This section searches 10 crystals that contain aluminium for an effective electron mass of 0.086 mₑ within 0.020 mₑ. Each candidate is calculated in turn with AK13 in VASP. We use crystal structures that were relaxed beforehand with r2SCAN.

The following table shows the band gap of each candidate, taken from earlier calculations.

| candidate | structure | band gap (eV) |
|---|---|---|
| Al4Cu4Se7S | Imm2 | 1.89 |
| Al2AgAuO4 | P-6m2 | 0.88 |
| Al2CuAgO4 | P-6m2 | 1.37 |
| AlGa3InSb5 | R3m | 0.38 |
| AlIn2Sb2P | P3m1 | 0.30 |
| AlGa3InN5 | R3m | 1.47 |
| SrAlGaGe2O8 | P3 | 5.25 |
| AlGa3InAs5 | R3m | 0.96 |
| AlGa3InP5 | R3m | 2.04 |
| CaAl2C2 | P-3m1 | 1.47 |

For crystals that contain aluminium, earlier results link a larger band gap to a mostly larger effective electron mass, and the search relies on this link. The first candidate is Al4Cu4Se7S, and its effective electron mass comes out as 0.282 mₑ. The result is too high. A smaller band gap points to AlGa3InAs5, with 0.96 eV, and the calculation gives 0.090 mₑ. With this value within the tolerance, the search has found its crystal after two runs.